# Searching crystals of space group R-3m that contain oxygen for a target minimum optical phonon frequency

We have 11 crystals of space group R-3m that contain oxygen and want one whose minimum optical phonon frequency is 174.69 cm⁻¹, give or take 5.00 cm⁻¹. The minimum optical phonon frequency is calculated with PET-OMAD-S in UPET 0.3.1, one candidate at a time. The table gives the known mean atomic mass of each candidate.

```
candidate  mean atomic mass (u)
LiGaO2                     27.2
YOF                        41.3
YCuO2                      46.1
LiInO2                     38.4
LiAlO2                     16.5
GaAgO2                     52.4
InCuO2                     52.6
MgZnO2                     30.4
Ba2CuIO2                   82.9
Ni3O2                      41.6
LaAgO2                     69.7
```

We lean on earlier results for crystals of space group R-3m that contain oxygen, in which a higher mean atomic mass mostly goes together with a lower minimum optical phonon frequency.

First up is LiAlO2, with a minimum optical phonon frequency of 242.46 cm⁻¹. The value is too high, so we went for LiInO2, which has a higher mean atomic mass of 38.4 u. It gives 122.71 cm⁻¹. A linear estimate from the last two results points to a mean atomic mass near 28.9 u. The nearest remaining candidate is MgZnO2 (30.4 u), which gives 174.32 cm⁻¹. With that, we have found the crystal we wanted, and no further candidates need checking.